This search runs through 14 crystals that contain lanthanum, one calculation at a time, until one has an effective electron mass of 1.653 mₑ, within 0.040 mₑ. All calculations use LDA in VASP. These calculations start from structures that had already been relaxed, using PBEsol rather than the method applied here.

Here is the band gap for each candidate, as found in earlier calculations.

```
candidate           band gap (eV)
La2AlGaO6 (I4/m)             3.46
La2Ti2O7 (Fd-3m)             2.82
LaAl2BiO6 (R32)              2.63
LaYTa2O8 (C2)                3.90
La2Zr2O7 (Fd-3m)             3.85
Ca2LaNbO6 (Pmm2)             2.17
La2ZrZnO6 (Fm-3m)            1.75
La2YScO6 (Amm2)              3.23
LaLuSc2O6 (R32)              3.69
LaOF (R-3m)                  4.17
LaLuTa2O8 (C2)               3.84
La2HfZnO6 (Fm-3m)            1.82
LaYTa2O8 (P2)                3.84
La3YSc4O12 (Im-3m)           2.59
```

Among crystals that contain lanthanum, a larger band gap has mostly gone together with a larger effective electron mass in earlier results, and the search makes use of this.

Starting with La2Zr2O7, we find an effective electron mass of 0.965 mₑ. The result is below the target. Turning to a crystal with a larger band gap, we pick LaOF (4.17 eV) and get 1.651 mₑ. The value now falls within the accepted range around the target, so this is the crystal the search was after.